**Screening crystals that contain tellurium for a prescribed minimum direct gap**

Among 9 crystals that contain tellurium, one is to be found whose minimum direct gap equals 1.4 eV within a tolerance of 0.1 eV. The candidates are calculated one after another, with PBEsol in SIESTA.

Earlier calculations provide the formation energy for every candidate, as given in the following table.

| candidate | formation energy (eV/atom) |
|---|---|
| CdPbTe2 (P3m1) | −0.204 |
| ZnHg2PbTe4 (Pmm2) | −0.138 |
| Ge4PbTe2Se3 (R3m) | −0.256 |
| Ge4SnTe5 (Cm) | −0.145 |
| BaAgTeF (P4/nmm) | −2.070 |
| Cd5Te4S (R3m) | −0.350 |
| CsRbTeI6 (F-43m) | −1.136 |
| Mg3HgTe2S2 (P3m1) | −0.873 |
| Mg6Te3SeS2 (Cm) | −1.073 |

Earlier results for crystals that contain tellurium show that those with a higher formation energy mostly have a smaller minimum direct gap. This is used to guide the choice of the next candidate.

Ge4SnTe5 is calculated first. The result is 0.4 eV. A value below the target calls for a crystal with a lower formation energy. The choice falls on CsRbTeI6 (−1.136 eV/atom), which yields 1.4 eV. This crystal is therefore the one sought, and the search is ended.